At which pressure does the mean nearest-neighbour distance of TaSbO5 (I4mm) come to 1.903 Å, within 0.002 Å? Calculations with PBE, run in Quantum ESPRESSO, are used to answer this. Calculations are possible at 0, 2.5, 5, 7.5 and 10 GPa and at no other setting.

First, 0 GPa is tried, giving 1.915 Å. The value so far is too high. Since pressure usually brings the atoms closer together, 2.5 GPa was run next. It gave 1.904 Å. This is close enough to the target. The search was completed in two runs.